We look for the biaxial strain in the (100) plane at which Ga2In2As3N (Pm) has a mean nearest-neighbour distance of 2.2919 Å, within 0.0008 Å, and run PBEsol calculations in VASP to find it. Runs exist only at the following settings: -0.5, 0, +0.5 and +1 %.

We start at +1 % and obtain 2.3030 Å. So far the result is too high. Because stretching a crystal usually moves its atoms apart, the next run uses +0.5 % and obtains 2.2977 Å. The last two runs, joined by a straight line, point to about -0.05 %. The closest available setting, 0 %, gives 2.2921 Å. With 2.2921 Å at 0 %, the result lies within the tolerance, and the search ends after three runs.